# How the pressure is chosen to give Ge4Se3S (Pm) a wanted density

In this example, the pressure is sought at which the density of Ge4Se3S (Pm) reaches 5.60 g/cm³, within 0.05 g/cm³. The question is answered by calculations with rev-vdW-DF2 in VASP 6.6.1. The choice of settings is limited, since a run can be set up only at 0, 2, 4, 6 and 8 GPa.

First, the calculation is run at 6 GPa, giving 5.79 g/cm³. A value that is too high has been obtained. As pressure raises the density, the next run is made at 4 GPa. This run yields 5.60 g/cm³. The required accuracy has been reached, and the search is finished with two runs.